Among 13 crystals that contain fluorine, the aim was to find one whose density of states near the Fermi level is 0.80 states/eV per atom, give or take 0.02 states/eV per atom. Each candidate was calculated in turn with PBEsol, using ABINIT 10.8.3.

Here are the volumes per atom of the candidates, as known from previous calculations:

```
candidate          volume per atom (Å³)
InH2F (P4/mmm)                    15.25
NbSF2 (P4/mmm)                    19.22
RbWN2F (P4/mmm)                   13.44
Rb2PbClF6 (Fm-3m)                 21.62
K2TeBrF6 (Fm-3m)                  23.49
Cs2PbClF6 (Fm-3m)                 22.39
K2PbClF6 (Fm-3m)                  21.16
K2PdF4 (I4/mmm)                   16.90
Cs2TeBrF6 (Fm-3m)                 24.64
Na2PbClF6 (Fm-3m)                 20.55
Rb2TeBrF6 (Fm-3m)                 23.86
KWN2F (P4/mmm)                    12.96
CsWN2F (P4/mmm)                   14.28
```

Within crystals that contain fluorine, earlier results point to a higher density of states near the Fermi level for those with a larger volume per atom in most cases, so I used that as a guide.

I started with Na2PbClF6, which came out at 0.77 states/eV per atom.

That is too low, so the next candidate had a larger volume per atom: K2PbClF6, at 21.16 Å³. It gave 0.81 states/eV per atom.

So the answer is K2PbClF6, at 0.81 states/eV per atom, found in two runs.